Locating the strain along [010] under uniaxial stress at which Cr2Mo2C3 (C2/m) attains a target uniaxial stress

Using Quantum ESPRESSO at the PBEsol level, we search for the strain along [010] under uniaxial stress at which Cr2Mo2C3 (C2/m) attains a uniaxial stress of -2.95 GPa, to within 0.50 GPa. The search is restricted to the discrete settings -1.5, -0.75, +0.75 and +1.5 %.

Starting at +0.75 %, we obtain 2.59 GPa. The present value is too high. Because more stretching needs more tensile stress, the appropriate next setting is -0.75 %, and this yields -2.75 GPa. This value meets the target within the tolerance, and no further calculations are required.